Among 10 crystals of four elements, we seek one whose maximum zone-centre phonon frequency without LO shift equals 259.75 cm⁻¹ within 20.00 cm⁻¹. The maximum zone-centre phonon frequency without LO shift is computed with PET-OMat-S in UPET 0.3.1, for a single candidate per run. The following table gives, for each candidate, the volume per atom as found in earlier calculations.

```
candidate    structure  volume per atom (Å³)
Ti3NiPd4Si8         Pm                14.641
HfNbSiC         P4/mmm                15.112
NbRuCN             R3m                10.922
CdAu2GeTe4       I-42m                32.715
Y2MnNiPb2        P-4m2                23.423
Na2AlGaTe4          Pc                35.123
Mg3Cd3SeS5          Cm                25.207
CaHfNi4Si4        C2/m                14.353
Ce2Pt3Ru3B4     P6/mmm                13.888
AlIn3BiAs3         R3m                30.409
```

Earlier results for crystals of four elements show that those with a larger volume per atom mostly have a lower maximum zone-centre phonon frequency without LO shift. This guides the choice of the next candidate.

The first candidate is HfNbSiC. Its maximum zone-centre phonon frequency without LO shift comes out as 460.02 cm⁻¹. We are above the target and go to a larger volume per atom: the calculation for Mg3Cd3SeS5, with a volume per atom of 25.207 Å³, yields 347.77 cm⁻¹. Joining the two latest results by a straight line, we expect the target near a volume per atom of 33.123 Å³. We take CdAu2GeTe4, whose volume per atom of 32.715 Å³ is nearest, and obtain 194.15 cm⁻¹. A straight line through the two latest points gives a volume per atom of about 29.509 Å³. The nearest candidate left is AlIn3BiAs3 (30.409 Å³), which gives 270.48 cm⁻¹. The search is complete: this is the crystal we were after, found after four runs.